The volume per atom of Ta (bcc) depends on the share of Ta replaced by Ti. The setting at which it reaches 17.398 Å³, within 0.050 Å³, is located here by calculations with PBE in VASP 6.6.1. Only the settings 0, 25, 50, 75 and 100 % are accessible to calculation.

The first run, at 0 %, gives 18.294 Å³. The next run uses 50 % and gives 17.505 Å³. It was chosen because the first run, at a setting at one end of the range, had given a value that was too high, which left only settings on one side. Since the last result approached the target without reaching it, the setting is moved further on, to 75 %, yielding 17.384 Å³. It agrees with the target of 17.398 Å³ within the tolerance, which concludes the search. Exactly 17.398 Å³ would, on interpolation between the runs, correspond to a setting of about 72.1 %.